Task: find the biaxial strain in the (100) plane at which Ca4BiPO (I4mm) has a mean nearest-neighbour distance of 2.6116 Å (tolerance 0.0008 Å). Method: optB88-vdW, in SIESTA 5.4.2. The admissible settings are -0.5, 0, +0.5 and +1 %, and no others.

At 0 %, the first run gives 2.6018 Å. It is known that stretching a crystal usually moves its atoms apart. With the value too low, the search moves to +1 %, which gives 2.6116 Å. That meets the target of 2.6116 Å within the tolerance, so no further run is needed.